Calculations with PBE in FLEUR MaX-R8.1 are used to locate the biaxial strain in its plane at which GeSe (single layer) has a band gap of 1.148 eV, within 0.020 eV. Structural relaxation preceded these calculations and was performed with PBEsol. Calculations are available only at -1.5, 0, +1.5 and +3 %.

The search starts at 0 %, where the result is 0.890 eV. A value below the target after one run leaves the direction open, so the next run is placed at +1.5 %. The result is 1.021 eV. From a linear estimate through the last two points, the target lies at about +3.0 %. The next run therefore uses +3 % and gives 1.136 eV. This lies within the tolerance, and the search ends after three runs.